Identifying a crystal with a specified elastic constant C33 among crystals of space group R32

Among 12 crystals of space group R32, one with an elastic constant C33 of 310.23 GPa within 30.00 GPa is sought. Each candidate is calculated separately using r2SCAN in the unnamed code.

The table below lists the volume per atom of each candidate, taken from earlier calculations.

\begin{tabular}{lr}
\hline
candidate & volume per atom (Å³) \\
\hline
CdSnO3 & 12.9 \\
CrBiO3 & 12.8 \\
YTlO3 & 14.6 \\
GaInO3 & 11.1 \\
Ti3Ta3Al2 & 16.9 \\
Ta2NbN3 & 10.8 \\
YAlO3 & 11.4 \\
TaV2N3 & 9.3 \\
Ti3Al2Mo3 & 15.7 \\
ZnSnO3 & 11.4 \\
Nb3Al2W3 & 16.3 \\
Ta2WN3 & 10.6 \\
\hline
\end{tabular}

Earlier results for crystals of space group R32 show that those with a larger volume per atom mostly have a lower elastic constant C33. This was used to guide the choice.

The search begins with CrBiO3, which gives 164.74 GPa. Too low a value calls for a smaller volume per atom. The next candidate, YAlO3 with 11.4 Å³, gives 240.14 GPa. From the last two results, a linear estimate gives roughly 10.1 Å³ for the volume per atom. The candidate left that comes nearest is Ta2WN3 (10.6 Å³). It gives 797.27 GPa. Since the value is too high, the next candidate should have a larger volume per atom. GaInO3 (11.1 Å³) is chosen and gives 282.74 GPa. This crystal is therefore the one that was looked for.